The question here concerns Ti2SnC (P6_3/mmc): what biaxial strain in the (0001) plane brings its density to 6.389 g/cm³, give or take 0.010 g/cm³? Calculations with PBEsol, carried out in GPAW, provide the answer. The settings available for the runs are limited to -0.8, 0, +0.8 and +1.6 %.

A first calculation at 0 % returns 6.467 g/cm³. The result up to this point is too high. It is known that stretching a crystal usually lowers its density, so the setting has to be shifted accordingly, and with +1.6 % the calculation gives 6.321 g/cm³.

The linear estimate based on the two most recent runs is about +0.85 %. Since +0.8 % is the nearest setting available, we calculate there and find 6.394 g/cm³. This lies within the tolerance of the target, so the search ends here.